## Finding the biaxial strain in the (0001) plane at which Al2GaInO6 (R3) reaches a target minimum direct gap

For Al2GaInO6 (R3), which biaxial strain in the (0001) plane brings the minimum direct gap to 2.840 eV? We accept a result within 0.020 eV. Calculations are done with PBE, using the unnamed code. The setting is limited to a fixed set. It can take 0, +1, +2 and +3 %, and nothing in between.

Starting at +2 % gives 2.709 eV. That is below the target. A single run cannot tell the direction, so we also try +1 %. It gives 2.832 eV. The tolerance is met, and no further run is needed.